We now ask which of 12 crystals that contain nitrogen has a minimum direct gap of 1.0 eV, within 0.1 eV. The minimum direct gap is calculated with RPBE in SIESTA, one candidate at a time. Before these calculations, the structures were relaxed with a different method, PBE.

We already know the mean atomic mass of each crystal, and the table gives these values.

| candidate | structure | mean atomic mass (u) |
|---|---|---|
| Si3Ge3N8 | R-3m | 30 |
| YSc4Al2InN8 | Cm | 34 |
| Sc5InN6 | C2/m | 35 |
| Li16Ta2N8O | R-3 | 22 |
| Si2N2O | Cmc2_1 | 20 |
| SiGe2Sn3N8 | Pm | 46 |
| Ba3SbN | P6_3/mmc | 110 |
| GeSnN2 | Ima2 | 55 |
| GaInN2 | Pmn2_1 | 53 |
| ZnSiN2 | P3m1 | 30 |
| YAl2In2N5 | Cm | 44 |
| Zr3N4 | Fd-3m | 47 |

Among crystals that contain nitrogen, a higher mean atomic mass has mostly gone together with a smaller minimum direct gap in earlier results. This helps us decide which candidate to try next.

1. The calculation for Sc5InN6 comes first and gives 1.3 eV.
2. Since the value is too high, the next candidate should have a higher mean atomic mass. We take YAl2In2N5, with 44 u, which gives 1.5 eV.
3. The result for YAl2In2N5 moved away from the target, against the rule of thumb, so the mean atomic mass is not all that counts. We continue the search. We are above the target, and a crystal with a higher mean atomic mass comes next: GaInN2, at 53 u. Its result is 0.5 eV.
4. The last two results give a linear estimate. The target should lie at a mean atomic mass of about 48 u. Among those left, Zr3N4 is closest at 47 u. It yields 0.8 eV.
5. From a linear estimate based on the last two runs, the target should lie at a mean atomic mass near 43 u. The closest candidate left is SiGe2Sn3N8, with 46 u. Its result is 1.0 eV.

The result lies within the tolerance, which makes this the crystal sought. No further candidates need to be checked.